We next determine the strain along [010] under uniaxial stress that gives Zr2SnPbO6 (Pmm2) a mean nearest-neighbour distance of 2.138 Å, within 0.001 Å, through a series of PBE calculations in VASP. Runs are available at -0.75, 0, +0.75 and +1.5 % and at no other settings.

At 0 %, the starting point, the result is 2.130 Å.

The value so far is too low. Since stretching a crystal usually moves its atoms apart, the next run moved to +1.5 %, which gave 2.137 Å. This is within the tolerance of the target value, so the search ends here after two runs.